The question considered here is which biaxial strain in the (110) plane gives MnGa4 (Im-3m) a density of 6.73 g/cm³, to within 0.01 g/cm³. It is answered with PBEsol calculations carried out in the unnamed code. The set of settings at which calculations were possible is limited to -1, 0, +1 and +2 %.

The starting point is 0 %, for which the calculation returns 6.63 g/cm³. At this stage the result is too low. It is known that stretching a crystal usually lowers its density, and the search therefore moves to −1 %. This setting gives 6.73 g/cm³. The result is therefore within the tolerance, and the search concludes.